Going through point defects in crystals that contain indium for one with the wanted substitution energy

This search goes through 10 point defects in crystals that contain indium looking for a substitution energy of 4.721 eV (tolerance 0.100 eV). Each candidate is calculated on its own, using PBEsol in Quantum ESPRESSO.

Below is the distance to the site's neighbours per candidate, as found in earlier calculations.

```
candidate	crystal structure	defect	mean distance to neighbours (Å)
YScInN3	Cm	C-doped, cell of 24 atoms	2.3479
InCuSe2	I-42d	Si-doped, cell of 32 atoms	2.4385
InN	wurtzite	Bi-doped, cell of 36 atoms	2.3072
AlIn2Sb2As	P3m1	S-doped, cell of 24 atoms	2.5998
LiIn2AgTe4	I-4	Na-doped, cell of 32 atoms	2.9378
In2Au	antifluorite	Hg-doped, cell of 24 atoms	2.9207
ScGaInN3	P3m1	Zn-doped, cell of 24 atoms	2.2212
GaInN2	P3m1	P-doped, cell of 36 atoms	2.2814
ZnIn4CdO8	F-43m	N-doped, cell of 28 atoms	2.1606
Ga2InAsP2	P3m1	S-doped, cell of 24 atoms	2.4983
```

The choice is guided by earlier results for point defects in crystals that contain indium, where a larger distance to the site's neighbours mostly came with a lower substitution energy.

We started with S-doped Ga2InAsP2. Its substitution energy comes out at 0.212 eV.

Too low, so we chose N-doped ZnIn4CdO8, with a smaller distance to the site's neighbours of 2.1606 Å. It gives 4.676 eV.

This one fits 4.721 eV within the tolerance, so the search ends here after two runs.